### Which of the indium vacancies has the wanted defect formation energy

Using MACE-MPA-0 in MACE, candidates from 10 indium vacancies are calculated one after the other until one has a defect formation energy within 0.100 eV of 5.332 eV.

Outward shifts of the neighbours for each candidate, from earlier calculations:

```
candidate,crystal structure,defect,mean outward shift of neighbours (Å)
AlGa3In4N8,P3m1,"In vacancy (site 2 of 4), cell of 47 atoms",0.057
AlInPt,I-4m2,"In vacancy, +3.6% biaxial strain in the (001) plane, cell of 23 atoms",-0.073
Al2In3Sb2As3,R3m,"In vacancy (next to 3 As and 1 Sb), cell of 29 atoms",-0.305
InN,wurtzite,"In vacancy, cell of 35 atoms",0.154
In5CuO8,F-43m,"In vacancy (4-fold site), cell of 27 atoms",0.125
In3As2P,Imm2,"In vacancy (next to 3 As and 1 P), cell of 29 atoms",-0.261
Al3InAs4,Amm2,"In vacancy, cell of 31 atoms",-0.359
La2InNi2,P4/mbm,"In vacancy, cell of 29 atoms",0.056
In4As3P,R3m,"In vacancy (site 4 of 4), cell of 31 atoms",-0.305
MgIn2O4,spinel,"In vacancy, cell of 27 atoms",0.215
```

Previous data on indium vacancies link a larger outward shift of the neighbours to a higher defect formation energy in most cases, and that steers which candidate comes next.

First candidate: the In vacancy in In4As3P, with a defect formation energy of 2.023 eV.

Too low. Next is the In vacancy in AlGa3In4N8, which has a larger outward shift of the neighbours (0.057 Å), giving 5.394 eV.

Found it. This crystal meets the tolerance after two runs.